Calculations with r2SCAN in the unnamed plane-wave code are used to identify which of 15 crystals that contain aluminium has an effective hole mass of 1.412 mₑ, to within 0.050 mₑ. They are done one candidate at a time. The following table gives the minimum direct gap of the candidates, as obtained in earlier calculations.

```
candidate            minimum direct gap (eV)
AlGa4As5 (R3m)                          1.13
Al2InAs2P (I-4m2)                       1.71
Zn2AlCuS4 (I-42m)                       2.20
Al2In3As5 (Imm2)                        0.94
Al3Ga2InP6 (P31m)                       2.08
Al2CuPSe2 (I-4m2)                       1.34
Y2Sc3Al2InN8 (Pmm2)                     1.09
Sc3AlN4 (R-3m)                          1.92
ZnAlPS (R3m)                            2.60
AlGaCdSe4 (I-4)                         2.39
AlGa2InO6 (P-3m1)                       2.95
AlGaTeO6 (P-42_1m)                      2.46
AlGa5P6 (C222)                          1.92
ScAl2GaO6 (P-3m1)                       4.17
AlGa2AsP2 (Imm2)                        2.16
```

Among crystals that contain aluminium, a larger minimum direct gap has mostly been found together with a larger effective hole mass in earlier results. The search makes use of this.

The calculation for Al2CuPSe2, the first candidate, yields 0.547 mₑ.

The result falls short of the target. The next candidate therefore has a larger minimum direct gap: AlGa2InO6 (2.95 eV), which gives 1.749 mₑ.

A straight line through the last two results puts the target at a minimum direct gap of about 2.50 eV. Of the remaining candidates, AlGaTeO6 comes nearest (2.46 eV), and it gives 1.378 mₑ.

This agrees with the target of 1.412 mₑ within the tolerance, which identifies the crystal sought after three runs.